Among 14 crystals of three elements, one with an effective hole mass of 2.54 mₑ, within 0.09 mₑ, is sought. Calculations with SCAN in VASP 6.6.1 are run one candidate at a time. Earlier calculations report the minimum direct gap for all candidates. The values are collected in the following table.

```json
[
  {"candidate": "CsLi2Sb", "structure": "Heusler", "minimum direct gap (eV)": 1.529},
  {"candidate": "Al3InSb4", "structure": "P-4m2", "minimum direct gap (eV)": 1.199},
  {"candidate": "SrWO4", "structure": "I4_1/a", "minimum direct gap (eV)": 4.879},
  {"candidate": "B5As2P3", "structure": "R3m", "minimum direct gap (eV)": 2.956},
  {"candidate": "CsGeCl3", "structure": "cubic perovskite", "minimum direct gap (eV)": 0.957},
  {"candidate": "NaLiO", "structure": "P6_3/mmc", "minimum direct gap (eV)": 4.010},
  {"candidate": "Ca3SbCl3", "structure": "Pm-3m", "minimum direct gap (eV)": 2.150},
  {"candidate": "KScF4", "structure": "I-4m2", "minimum direct gap (eV)": 6.439},
  {"candidate": "Sc2CdS4", "structure": "I-4", "minimum direct gap (eV)": 3.082},
  {"candidate": "PbTiO3", "structure": "cubic perovskite", "minimum direct gap (eV)": 2.021},
  {"candidate": "ScAuSn", "structure": "half-Heusler", "minimum direct gap (eV)": 1.563},
  {"candidate": "LaScO3", "structure": "P3m1", "minimum direct gap (eV)": 4.176},
  {"candidate": "ThPdSn", "structure": "half-Heusler", "minimum direct gap (eV)": 0.742},
  {"candidate": "InAlN2", "structure": "P-6m2", "minimum direct gap (eV)": 1.746}
]
```

We choose candidates using a trend in earlier results for crystals of three elements. In these, the effective hole mass is mostly larger when the minimum direct gap is larger. First, CsLi2Sb is calculated. The result is 0.25 mₑ. Too low. A crystal with a larger minimum direct gap is next. SrWO4 has 4.879 eV and gives 2.48 mₑ. The value fits the target within the tolerance. The search ends after two runs.